Matching a required Grüneisen parameter within a set of crystals with the fluorite structure

Among 13 crystals with the fluorite structure, a crystal with a Grüneisen parameter of 1.768, within 0.040, was sought. Candidates were calculated one after another using PET-OMAD-S in UPET. The following values of Debye temperature, one per candidate, came from earlier calculations.

```
candidate  elastic Debye temperature (K)
SiPb2                               88.5
CaH2                               598.5
BaCl2                              164.6
IrSn2                              213.4
SrCl2                              235.6
PtGe2                              127.6
ScH2                               710.7
SrBr2                              167.8
PdGe2                              122.5
HgF2                               121.4
NiGe2                              277.2
SrF2                               376.4
BaF2                               262.1
```

Among crystals with the fluorite structure, a higher Debye temperature had mostly gone with a smaller Grüneisen parameter in earlier results, and the choice was guided by this.

1. For the first candidate, SiPb2, the calculated Grüneisen parameter was 1.961.
2. Being too high, the value called for a crystal with a higher Debye temperature. BaCl2, at 164.6 K, was chosen and gave 2.346.
3. BaCl2 went against the expected trend, moving the result away from the target. Since Debye temperature did not account for this alone, the search continued. Since the last result exceeded the target, SrF2 was tried next, as its Debye temperature of 376.4 K was higher. It gave 1.760.

Its result lay close enough to the target of 1.768, so this was the crystal that was looked for.